**Target minimum direct gap among crystals of space group R-3m**

Which of 16 crystals of space group R-3m has a minimum direct gap of 0.43 eV, within 0.10 eV? The minimum direct gap is calculated with PW91 in FLEUR, one candidate at a time. Each structure was first relaxed with PBEsol. Known mean atomic mass of each candidate:

```
candidate,mean atomic mass (u)
Pb5Se2S3,129.0
Sc4InN5,36.5
InAlN2,42.5
MgZnO2,30.4
GaInN2,53.1
SrPbF4,61.8
GaAlN2,31.2
Mg3ZnSi2O8,23.0
Sc3InN4,38.2
Sc4AlN5,27.7
NaBiSe2,97.5
MgPbSe2,97.4
Pb2TeSe,155.2
LiBiSe2,93.5
NaScSe2,56.5
Sc3AlN4,27.2
```

Among crystals of space group R-3m, a higher mean atomic mass has mostly gone with a smaller minimum direct gap in earlier results, and the choice follows this.

1. The first candidate is Sc3InN4, with a minimum direct gap of 1.66 eV.
2. Above the target, so a higher mean atomic mass is needed: SrPbF4, at 61.8 u, gives 5.04 eV.
3. SrPbF4 contradicts the rule of thumb, moving away from the target. The mean atomic mass is not all that counts, and the search goes on. To come down, the search turns to a higher mean atomic mass: Pb2TeSe (mean atomic mass 155.2 u) yields 0.49 eV.

This matches 0.43 eV within the tolerance, so this crystal is the one looked for.